### Worked example: which of the crystals that contain bismuth has the wanted maximum zone-centre phonon frequency without LO shift

Our target is a maximum zone-centre phonon frequency without LO shift of 132.8 cm⁻¹, with a tolerance of 6.0 cm⁻¹. The candidates are 12 crystals that contain bismuth. We compute their maximum zone-centre phonon frequencies without LO shift one by one with rVV10 in the unnamed code.

We already have the mean atomic mass for each crystal. It is shown in the table.

```
candidate            mean atomic mass (u)
Ga2GeBi2Te7 (P-3m1)                126.94
Pb2Bi2Te5 (P-3m1)                  163.37
GeBi2Te4 (R-3m)                    143.00
GeBi2Se4 (R3m)                     115.21
BiSBr (Pnma)                       106.98
In4BiSb3 (I4mm)                    129.19
SnBiSbTe4 (R3m)                    137.12
GeBi3SbSe7 (P3m1)                  114.51
GeSnBi4Se8 (C2/m)                  118.50
Bi5SbTe7Se2 (P3m1)                 147.85
Mg2Bi2Te5 (P-3m1)                  122.73
BiI (C2/m)                         167.94
```

Earlier results give us a guide for crystals that contain bismuth. In them, the mean atomic mass and the maximum zone-centre phonon frequency without LO shift mostly move in opposite directions. So a higher mean atomic mass points to a lower maximum zone-centre phonon frequency without LO shift.

The first candidate is GeBi3SbSe7. Its maximum zone-centre phonon frequency without LO shift comes out as 183.8 cm⁻¹. That value is too high. A higher mean atomic mass should help, so we try SnBiSbTe4 (137.12 u). The result is 147.5 cm⁻¹. A straight line through the last two results puts the target at a mean atomic mass of about 146.28 u. Of the remaining crystals, Bi5SbTe7Se2 comes nearest, with 147.85 u. It gives 154.9 cm⁻¹. With Bi5SbTe7Se2, the search took a step backwards. The mean atomic mass is evidently not the only influence. We keep searching. We are above the target. We therefore move to a higher mean atomic mass. The candidate Pb2Bi2Te5 has 163.37 u and gives 128.9 cm⁻¹. This lies within the tolerance. The search therefore stops at this crystal.